**Which of the crystals of space group P3m1 that contain nitrogen has the wanted elastic constant C12**

Which of 12 crystals of space group P3m1 that contain nitrogen has an elastic constant C12 of 86 GPa, within 3 GPa? The elastic constant C12 is calculated with MACE-MPA-0+D3(BJ) in MACE, one candidate at a time.

For each candidate, the formation energy is already known from previous calculations:

| candidate | formation energy (eV/atom) |
|---|---|
| Al4GaInN6 | -1.0965 |
| SiGeN2 | -0.5503 |
| Ga2BiN3 | -0.1416 |
| Al2PN | -0.8124 |
| GaAlN2 | -1.0868 |
| ScAlInN3 | -1.0583 |
| Al2GaIn3N6 | -0.5481 |
| ScInN2 | -0.9036 |
| YScInN3 | -1.2491 |
| YScAlN3 | -1.6545 |
| Ga6As5N | -0.2131 |
| AlGaPN | -0.4940 |

Within crystals of space group P3m1 that contain nitrogen, the elastic constant C12 has mostly been lower where the formation energy is higher, according to earlier results. This rule, limited to crystals of space group P3m1 that contain nitrogen, steers the choice of candidates.

1. First calculated is YScInN3, and the result is 116 GPa.
2. That is too high, so the next candidate has a higher formation energy: Al2PN, with -0.8124 eV/atom. It gives 86 GPa.

With this result the search is complete, and this is the crystal that was looked for.